We want to know at which pressure the volume per atom of WSi2 (I4/mmm) comes to 10.52 Å³, allowing 0.20 Å³ either way. PBE calculations in the unnamed plane-wave code will tell us. The available runs cover -1, 0, 30 and 100 GPa, and no other settings.

The first run, at -1 GPa, gives 13.74 Å³.

The current value is too high. We know that pressure lowers the volume per atom. That points to 0 GPa as the next setting, and it gives 13.67 Å³.

Drawing a straight line through the last two results, we expect the target at about 45.0 GPa. We run at the closest available setting, 30 GPa, and get 12.26 Å³.

From a straight line through the last two points, the target should lie near 67.0 GPa. The closest setting we can use is 100 GPa, and there the result is 10.52 Å³.

This meets the target: at 100 GPa the result is 10.52 Å³, after four runs in total.